Target: formation energy of -0.501 eV/atom, tolerance 0.100 eV/atom, among 11 crystals of three elements. Formation energy is computed per candidate, using PBE in Quantum ESPRESSO.

Mean nearest-neighbour distance of the candidates, from earlier calculations:

| candidate | mean nearest-neighbour distance (Å) |
|---|---|
| TiTaO4 (Cmmm) | 2.01 |
| NaInO (P4/mmm) | 2.31 |
| Zn4CdS5 (R3m) | 2.37 |
| Ti2SeS (P-6m2) | 2.52 |
| YVO3 (P6_3/mmc) | 2.05 |
| Mo2SiC (P-6m2) | 2.30 |
| LiInSe (P4/mmm) | 2.69 |
| Zr2InTe3 (P-3m1) | 3.00 |
| Ga2SiO5 (Pnma) | 1.72 |
| In2CN (R-3m) | 2.38 |
| HfTi2N3 (P-3m1) | 2.17 |

Earlier results for crystals of three elements show that a larger mean nearest-neighbour distance mostly comes with a higher formation energy. This guides the choice of candidate. The first crystal calculated is HfTi2N3, with a formation energy of -1.713 eV/atom. The result is below target, so Ti2SeS, with a larger mean nearest-neighbour distance of 2.52 Å, is next. It gives -1.262 eV/atom. Result too low. Next candidate LiInSe, mean nearest-neighbour distance 2.69 Å, larger than before. Result -0.512 eV/atom. This crystal meets the target within tolerance. The search stops here.